Selecting among crystals that contain ruthenium by formation energy

The question is which of 14 crystals that contain ruthenium has a formation energy of -2.139 eV/atom, within 0.070 eV/atom. The formation energy is calculated with r2SCAN in GPAW, for one candidate at a time.

The mean atomic mass is already known for all candidates. It is given in the table below.

| candidate | mean atomic mass (u) |
|---|---|
| Ru3WO8 (P2/m) | 51.25 |
| Al3GaRu2 (C2) | 58.80 |
| RuWO5 (Amm2) | 52.13 |
| TiRuO4 (P2_1/c) | 35.49 |
| CoNiRu2Si8 (Cm) | 45.37 |
| Pd3Ru (Cu3Au type) | 105.08 |
| RuAs4 (P2_1/c) | 80.15 |
| Al3Ru (P4_2/mnm) | 45.50 |
| ZrHfRu4Si4 (P4/mmm) | 78.63 |
| Co2PtRuSi8 (Pmmm) | 53.22 |
| TaRu3 (Cu3Au type) | 121.04 |
| RuSb4 (P2_1/c) | 117.62 |
| PtRu7 (Fmm2) | 112.82 |
| Al6CuRu2 (C2/m) | 47.51 |

Earlier results for crystals that contain ruthenium show that those with a higher mean atomic mass mostly have a higher formation energy. This guides the choice.

1. The search starts with TaRu3. It gives -0.197 eV/atom.
2. This lies above the target. A crystal with a lower mean atomic mass is tried next: TiRuO4, at 35.49 u. The result is -2.171 eV/atom.

This is the crystal that was looked for. The search ends here.